We need the share of Te replaced by Se that brings the lattice parameter a of AgSbTe2 (P4/mmm) to 4.1007 Å, within 0.0030 Å. Runs are made with SevenNet-l3i5 in SevenNet 0.13.0. Runs are possible at 0, 25, 50, 75 and 100 % only.

The first run is at 50 %. It gives 4.2375 Å. Too high, and one point cannot show the trend. Second run at 0 %: 4.3336 Å. Wrong way. Switching to 100 % gives 4.1009 Å. This falls within the tolerance, and the search is done.